# Crystals that contain scandium: screening by effective hole mass

Calculations with PBEsol in VASP are used to identify, among 12 crystals that contain scandium, a crystal with an effective hole mass of 1.888 mₑ, within 0.050 mₑ. Candidates are taken one at a time. Values of band gap from earlier calculations are available for all candidates and are given below.

| candidate | structure | band gap (eV) |
|---|---|---|
| YSc2Ga3N6 | C2 | 1.353 |
| Y2ScInN4 | R3m | 0.768 |
| ScBO3 | R-3c | 4.231 |
| Sc2Al2GaN5 | R-3m | 0.574 |
| ScAlBi2O6 | I4/m | 1.149 |
| LuYScAlO6 | R3 | 4.368 |
| ScGaCu2S4 | I-42m | 1.058 |
| ScInC3N6 | R3c | 2.697 |
| LaSc3Se6 | Imm2 | 0.574 |
| Sc8AlInN10 | P4/m | 0.530 |
| LaScAl2O6 | I-42m | 3.065 |
| Y4Sc3InN8 | P2/m | 0.328 |

The choice was guided by a trend found in earlier results for crystals that contain scandium: where the band gap is larger, the effective hole mass is mostly larger as well.

For the first candidate, ScBO3, the effective hole mass comes out as 1.614 mₑ. Since the result is too low, LuYScAlO6 is chosen next for its larger band gap of 4.368 eV. Its calculated value is 1.859 mₑ. As the result lies within the tolerance, the search ended with this crystal.